## Locating the biaxial strain in the (0001) plane at which Te (P3_121) attains a given strain normal to the plane

Calculations with r2SCAN in the unnamed plane-wave code are used to locate the biaxial strain in the (0001) plane at which the strain normal to the plane of Te (P3_121) reaches 1.2 % to within 0.1 %. Runs are limited to -2, -1, +1 and +2 %, and no intermediate settings are available.

The first run, at −1 %, gives 0.6 %.

Physically, a crystal that is stretched in a plane usually gets thinner across it. As the value so far is too low, the next run was made with −2 %, which yields 1.2 %. The result is within the tolerance of the target value, so no further runs are needed.